Pressure as a handle on the volume per atom of SiO2 (C222_1)

In this exercise, the pressure is varied until the volume per atom of SiO2 (C222_1) lies within 0.100 Å³ of 14.104 Å³. The volume per atom is calculated with PBEsol in the unnamed code. You may choose from 0, 1.5, 3 and 4.5 GPa, and no other settings are possible.

Starting at 4.5 GPa, the result is 12.806 Å³. So far the result is too low, and it is known that pressure lowers the volume per atom. The search therefore continues with 3 GPa and obtains 13.366 Å³. Next, a linear estimate from the last two runs gives about 1.0 GPa, so the run is made at 1.5 GPa. It gives 14.134 Å³. That is close enough to 14.104 Å³ to lie within the tolerance, so the search stops after three runs.